### Finding the pressure that gives GaAlP2 (P3m1) a target lattice parameter c

This brief looks for the pressure at which GaAlP2 (P3m1) has a lattice parameter c of 6.2760 Å, to within 0.0080 Å. The calculations use SCAN and are run with GPAW. For reference, the available settings are 0, 2, 4 and 8 GPa, and no others.

At 8 GPa, the first calculation yields 6.2052 Å.

So far the result is too low, and pressure usually shortens the lattice parameters. The search therefore continues with 2 GPa, and the value becomes 6.3139 Å.

From the last two runs, a linear estimate gives roughly 4.1 GPa. The next run is at 4 GPa, the nearest available setting, with a result of 6.2756 Å.

That is close enough to the target of 6.2760 Å, and the search stops here.